## How to find the number of layers that gives SnO (P4/nmm) a wanted minimum direct gap

Here we search for the number of layers that gives SnO (P4/nmm) a minimum direct gap of 1.97 eV, with a tolerance of 0.05 eV, by running PBE+D3(BJ) calculations in CP2K 2026.2. Runs are available at 1, 2, 3 and 4 layers and at no other settings.

The first run, at 4 layers, gives 1.86 eV. The value from the first run, made at the end of the range, is too low. The remaining settings all lie on one side, so 3 layers comes next. It yields 1.98 eV. That result is close enough to 1.97 eV, and we can stop.